This report covers a search for the biaxial strain in the (0001) plane that gives MgZn5O6 (R3) a strain normal to the plane of 2.08 % within 0.20 %, based on PBEsol calculations in VASP. The available settings are limited to -2, -1, +1 and +2 %, and no runs are possible in between.

The initial calculation is made at +2 % and returns -2.21 %. The result so far is too low, and a crystal that is stretched in a plane usually gets thinner across it. On that basis the search continues with +1 %, which returns -1.06 %. Fitting a straight line to the last two results puts the target near -1.7 %. A run at -2 %, the nearest available setting, yields 2.01 %. The search ends here, since the result is close enough to the target. Total: three runs.